At which biaxial strain in the (001) plane does the mean nearest-neighbour distance of TaAlCoRu (P4mm) reach 2.608 Å, within 0.002 Å? Calculations with PBEsol in the unnamed plane-wave code answer this. Each candidate setting must come from this list: -0.75, 0, +0.75 and +1.5 %.

At 0 %, the calculation returns 2.587 Å. The value so far is too low. Since stretching a crystal usually moves its atoms apart, the next run moves to +0.75 %, which gives 2.597 Å.

Drawing a straight line through the two latest points puts the target near +1.58 %. At +1.5 %, the nearest setting we can use, the value is 2.607 Å. This one is within the tolerance, and the search finishes.

Here are all the runs, in the order they were made.

| strain (%) | mean nearest-neighbour distance (Å) |
|---|---|
| 0 | 2.587 |
| 0.75 | 2.597 |
| 1.5 | 2.607 |